Which of 12 crystals that contain silver has a mean nearest-neighbour distance of 2.828 Å, within 0.030 Å? We calculate the mean nearest-neighbour distance one candidate at a time with HSE06 in the unnamed code. The known mean atomic mass of every candidate appears in the following table.

| candidate | mean atomic mass (u) |
|---|---|
| Al8NiAg7 (Pm-3m) | 64 |
| AgCSN (R3m) | 41 |
| ZnAg2SnS4 (I-4) | 66 |
| Ti3Ag (P6_3/mmc) | 63 |
| InAgSeS (P3m1) | 83 |
| Cu2Ag (P4/nmm) | 78 |
| MgScAg2 (Heusler) | 71 |
| GaAg2BSe4 (I-4) | 77 |
| Zr3Ag (I4/mmm) | 95 |
| AlCu2AgTe4 (I-42m) | 97 |
| SrAgBiSe3 (P2_1/m) | 107 |
| AgInTe2 (C2/m) | 119 |

We choose candidates using a trend from earlier results for crystals that contain silver: where the mean atomic mass is higher, the mean nearest-neighbour distance is mostly larger. For AlCu2AgTe4, the first candidate, we get 2.600 Å. We need a higher result, so we take SrAgBiSe3, with a higher mean atomic mass of 107 u. The calculation gives 2.843 Å. This is the crystal we look for, and no further candidates are needed.